For Hf2Ti2NbN5 (Imm2), I searched for the share of N replaced by C that brings the Poisson's ratio to 0.277 ± 0.001. All runs used SevenNet-0 in SevenNet 0.13.0. Calculations can be carried out at 40, 60, 80 and 100 % and at no other setting.

Starting point: 100 %, result 0.267. Because the first result was too low at the extreme setting, only one side of the range is left to search. I took 60 % next and obtained 0.283. The linear estimate from the two latest runs is 75 %. Taking the nearest setting, 80 %, I obtained 0.277. The result lies within the tolerance of the target, so no further runs are needed.